For Cd6TeSe2S3 (P3m1), the biaxial strain in the (0001) plane is varied until the calculated density equals 4.95 g/cm³ within 0.01 g/cm³. All runs use SevenNet-l3i5 in SevenNet 0.13.0. Calculations are available only at the settings -1.5, -0.75, 0, +0.75 and +1.5 %.

A first calculation at +0.75 % gives a value of 5.00 g/cm³. The value so far is too high. Since stretching a crystal usually lowers its density, the next run used +1.5 %, which gave 4.96 g/cm³. This is close enough to the target of 4.95 g/cm³, and the search stops.